Task: find the biaxial strain in the (001) plane at which TaW2 (Fmmm) has an in-plane stress of 5.71 GPa, within 1.00 GPa. The runs use EAM in LAMMPS. The choice of setting is limited to -2.4, -1.2, +1.2 and +2.4 %.

First run: +2.4 %. Result: 9.79 GPa. The value so far is too high. We know that more stretching needs more tensile stress. So the next setting is -1.2 %. It gives -6.00 GPa. Draw a straight line through the last two results. It meets the target near +1.5 %. So the next run is at +1.2 %, which gives 5.24 GPa. This is within the tolerance of the target value. We stop here after three runs.